At what biaxial strain in the (0001) plane does the strain normal to the plane of CoCu (P3m1) reach -0.5 %, within 0.1 %? Calculations with MEAM in LAMMPS answer the question. Runs were possible at a fixed set of values, namely -1, -0.5, +0.5 and +1 %.

We start at -0.5 %. The result is 0.5 %. A known effect guides the next step: a crystal that is stretched in a plane usually gets thinner across it. The value so far is too high. So the search moves to +0.5 %. That run gives -0.5 %. This result is close enough to the target of -0.5 %. The search is over after two runs.